Finding the pressure at which AlGaIn2Se6 (P-6m2) reaches a target lattice parameter c

At which pressure does the lattice parameter c of AlGaIn2Se6 (P-6m2) reach 16.0059 Å, within 0.0060 Å? Calculations with PBEsol in Quantum ESPRESSO are used to find it. The available settings are 0, 0.5, 1 and 1.5 GPa, and runs at any other setting are not possible.

A first calculation at 0 GPa yields 16.1238 Å. Because pressure usually shortens the lattice parameters, a value that is too high calls for a move toward 1 GPa. That run gives 16.0465 Å. A linear estimate from the last two runs puts the target near 1.53 GPa. The next run is at 1.5 GPa, the closest setting available, and gives 16.0078 Å. That meets the target of 16.0059 Å. Search complete.